We ask at which pressure the density of LiW2O4 (spinel) reaches 10.497 g/cm³, within 0.020 g/cm³, and answer this with PBEsol calculations in VASP 6.6.1. No settings other than 0, 3, 6 and 9 GPa were considered in the runs.

The search opens with a run at 0 GPa, which gives 10.190 g/cm³. The current value is too low, and the physics offers a clear guide here: pressure raises the density. Following this, the search turns to 6 GPa, where the value is 10.489 g/cm³. With the result now inside the tolerance, the search ends. It required two runs in all.